The question is at which biaxial strain in the (001) plane the density of Cr3SnO8 (C2/m) reaches 5.657 g/cm³, within 0.004 g/cm³. I approached it with LDA calculations in VASP. Please keep in mind that only 0, +0.75, +1.5 and +2.25 % can be computed. Intermediate settings are not accessible.

At 0 %, the calculation gives 5.715 g/cm³. At this point the result is too high. It is known that stretching a crystal usually lowers its density, so the search moves to +0.75 %. This gives 5.685 g/cm³. Drawing a straight line through the two most recent points puts the target near +1.45 %, so the next run is at +1.5 %, the closest setting available, and it yields 5.657 g/cm³. This lies within the tolerance, so the search ends here.